**Searching crystals that contain molybdenum for a target formation energy**

We calculate the formation energy of 8 crystals that contain molybdenum one after another, with PBEsol in VASP 6.6.1, until one lands within 0.0800 eV/atom of -2.0974 eV/atom. The table gives the known mean atomic mass of each candidate.

| candidate | mean atomic mass (u) |
|---|---|
| Nb3Mo (Fm-3m) | 94 |
| Na2MoO4 (spinel) | 29 |
| Zn3MoN4 (P2_1) | 44 |
| TaNb2Co7Mo3 (R3m) | 82 |
| Tl4MoPbCl12 (R-3m) | 86 |
| Nb3AlCuMo3 (R3) | 82 |
| Zr3NbMo2N6 (Cm) | 54 |
| Gd2MoSiO8 (I-4) | 47 |

The choice follows a trend seen in earlier results for crystals that contain molybdenum. Those with a higher mean atomic mass mostly have a higher formation energy. The first calculation treats Zr3NbMo2N6 and yields -1.2147 eV/atom. That is too high, so the next candidate has a lower mean atomic mass: Na2MoO4, at 29 u. It gives -2.1168 eV/atom. The result matches the target of -2.0974 eV/atom within the tolerance. This is the crystal the search looks for.